**Biaxial strain in the (0001) plane and the band gap of Ge3N4 (P6_3/m)**

At which biaxial strain in the (0001) plane does the band gap of Ge3N4 (P6_3/m) reach 1.81 eV, within 0.04 eV? PBEsol calculations in the unnamed plane-wave code are used to find out. Runs are available only at -1.5, -0.75, 0, +0.75 and +1.5 %.

A first calculation at 0 % yields 2.09 eV. Since the result lies above the target and the direction of change is not yet known, a second run follows at −0.75 %: 2.23 eV. From the last two runs, a straight line places the target at roughly +1.50 %, so the nearest available setting, +1.5 %, is run next and gives 1.74 eV. With the target bracketed by 0 % and +1.5 %, the setting +0.75 % between them comes next. It yields 1.92 eV. No setting meets the target. The neighbours +0.75 % and +1.5 % bracket 1.81 eV without either falling within the tolerance. +1.5 % comes closest, at 1.74 eV, and linear interpolation places the target near +1.21 %.

For reference, the runs are listed below in the order performed.

| strain (%) | band gap (eV) |
|---|---|
| 0 | 2.09 |
| −0.75 | 2.23 |
| 1.5 | 1.74 |
| 0.75 | 1.92 |